# Finding the strain along [0001] under uniaxial stress that gives ScAlN2 (R3m) a chosen maximum zone-centre phonon frequency without LO shift

For ScAlN2 (R3m), the question is which strain along [0001] under uniaxial stress brings the maximum zone-centre phonon frequency without LO shift to 669.10 cm⁻¹ within 1.00 cm⁻¹. Calculations with PBEsol in VASP 6.6.1 were used to find out. For this part of the report, the only settings that could be modelled were 0, +1, +2 and +3 %.

A first run was made at 0 %, and the result is 686.60 cm⁻¹. The first run used the setting at one end of the available range, and the value it gave was too high. This meant that only the settings on one side of it were left to try, so the next run used +2 %, which gave 669.30 cm⁻¹. This is close enough to 669.10 cm⁻¹ to meet the tolerance, and so the search ended.